Which of 12 crystals of space group P3m1 has a volume per atom of 12.16 Å³, within 0.80 Å³? The volume per atom is calculated with PET-MAD-S 1.6 in UPET 0.3.1, one candidate at a time. Candidates with their known mean atomic mass:

\begin{tabular}{lr}
\hline
candidate & mean atomic mass (u) \\
\hline
Zn2HgTe2S & 103.10 \\
ZrZnN2 & 46.15 \\
CdSnPbTe3 & 136.85 \\
ZrSi7C8 & 23.99 \\
HfSi3C4 & 38.85 \\
CaAlSiH & 24.04 \\
CaZnCdSb2 & 92.28 \\
Ga2BSb3 & 85.92 \\
HgPb2Te2S & 150.38 \\
Ga5In3Sb8 & 104.20 \\
SiGe & 50.36 \\
Hf3TiAl2C2 & 82.67 \\
\hline
\end{tabular}

For crystals of space group P3m1, earlier results link a higher mean atomic mass mostly to a larger volume per atom. The next candidate is picked accordingly.

The first run, for Hf3TiAl2C2, gives 15.76 Å³. The result is too high. ZrZnN2, with the lower mean atomic mass of 46.15 u, follows and gives 12.24 Å³. This is the crystal sought. The search took two runs.